Search among crystals of three elements for a given minimum optical phonon frequency

A minimum optical phonon frequency of 110.4 cm⁻¹, within 4.0 cm⁻¹, is the target for a search among 16 crystals of three elements. The calculations use PET-MAD-S 1.6 in UPET 0.3.1, one candidate after another. The bulk modulus of each candidate is known from earlier calculations and is listed below.

| candidate | structure | bulk modulus (GPa) |
|---|---|---|
| HfTaV4 | R-3m | 135.3 |
| Hf2MoN3 | P-3m1 | 243.8 |
| HfTi5N6 | P-6m2 | 254.7 |
| MgGa2As2 | R-3m | 64.3 |
| TaVN | P3m1 | 243.0 |
| CdZnS2 | P-4m2 | 66.9 |
| TaNbW2 | Pmmm | 183.4 |
| SrCdF4 | P4/mmm | 90.1 |
| BaWS4 | I4_1/a | 33.3 |
| GeSn2N4 | I-42d | 111.0 |
| PaInRu2 | Heusler | 158.9 |
| In3B5As8 | Pm | 29.3 |
| Al2TeC | R3m | 74.0 |
| HfSi4C5 | I-4 | 203.7 |
| Na6ZnCd2 | C2/m | 15.5 |
| SiSnC | P3m1 | 107.8 |

Among crystals of three elements, a higher bulk modulus has mostly gone with a higher minimum optical phonon frequency in earlier results, and the search uses this as a guide.

For the first candidate, HfTaV4, the minimum optical phonon frequency comes out as 76.4 cm⁻¹. To raise the result, a crystal with a higher bulk modulus is taken: HfSi4C5 (203.7 GPa). Its result is 207.2 cm⁻¹. The last two results, joined by a straight line, call for a bulk modulus near 153.1 GPa. Among those left, PaInRu2 (158.9 GPa) is closest. It gives 109.3 cm⁻¹. Its result meets the target of 110.4 cm⁻¹ within the tolerance, and the search among the crystals ends.